**Searching films with (100) faces for a given ionisation energy**

Consider 12 films with (100) faces. Using PBE in VASP 6.6.1, we calculate the ionisation energy candidate by candidate until one reaches 6.22 eV within 0.10 eV. Earlier calculations give the mean nearest-neighbour distance of each candidate, as listed in the table below.

```
candidate      crystal structure    film  mean nearest-neighbour distance (Å)
LaAlO3(100)               I4/mcm   5.4 Å                                1.958
GaAlP2(100)                P-4m2   9.7 Å                                2.359
WO3(100)                  P4/ncc  13.4 Å                                1.812
Zn4CdSe5(100)              I-4m2   4.1 Å                                2.422
In5Sb4As(100)              I-4m2   4.7 Å                                2.776
Al2SeS(100)               Pmn2_1   5.6 Å                                2.275
Al3PN2(100)                 Imm2   6.7 Å                                1.923
KLaTi2O6(100)              I-42m   5.5 Å                                1.988
SnO2(100)                   Pbcn   7.2 Å                                2.031
ZnSiO3(100)                 C2/m  11.8 Å                                1.824
LaLuS3(100)               P2_1/m   6.9 Å                                2.640
CsLiTeO4(100)                I-4  15.1 Å                                2.027
```

Earlier results for films with (100) faces show that mean nearest-neighbour distance and ionisation energy mostly move in opposite directions, so that a larger mean nearest-neighbour distance tends to go with a smaller value of ionisation energy. We use this to guide the choice among the candidates. We start with Al3PN2(100), for which the calculation gives 5.49 eV. The value lies below the target, so the next candidate should have a smaller mean nearest-neighbour distance. We take WO3(100), with 1.812 Å, and obtain 8.61 eV. We are above the target and therefore move to a larger mean nearest-neighbour distance. For ZnSiO3(100), at 1.824 Å, we find 6.34 eV. We now check whether any candidate remains worth computing. The results collected so far, interpreted through the rule that guided the search, indicate that the wanted crystal has a mean nearest-neighbour distance between 1.824 Å and 1.923 Å. Among the untried candidates there is none with a mean nearest-neighbour distance in that range, so the search for 6.22 eV ends here after three runs. The closest value we reached was 6.34 eV, belonging to ZnSiO3(100).